Given 9 crystals that contain tungsten, we look for one whose formation energy equals −0.590 eV/atom within 0.030 eV/atom, calculating candidates one by one with PET-OMat-S in UPET.

Earlier calculations give the following values of volume per atom for the candidates.

| candidate | volume per atom (Å³) |
|---|---|
| Ta3WN4 (P2/m) | 10.72 |
| TaW (I4_1/amd) | 17.07 |
| AgW (R-3m) | 16.69 |
| TaNbWSi6 (I4mm) | 14.41 |
| Co3Ir3W2 (Amm2) | 13.38 |
| TaWMo2N4 (Amm2) | 10.42 |
| NbWCN (Pmm2) | 10.86 |
| Ta3NbW2C6 (P-62m) | 11.25 |
| TaAgW2 (Cmm2) | 16.96 |

For crystals that contain tungsten, earlier results indicate that the formation energy is mostly higher where the volume per atom is larger. The choice of candidates follows this trend. Start with Ta3WN4. The result is −0.806 eV/atom. The result falls short of the target. We therefore choose Ta3NbW2C6, whose volume per atom is larger (11.25 Å³), and obtain −0.221 eV/atom. Drawing a straight line through the last two points gives a target volume per atom of about 10.92 Å³. The candidate closest to this is NbWCN, with 10.86 Å³. It yields −0.609 eV/atom. The search therefore ends with this crystal.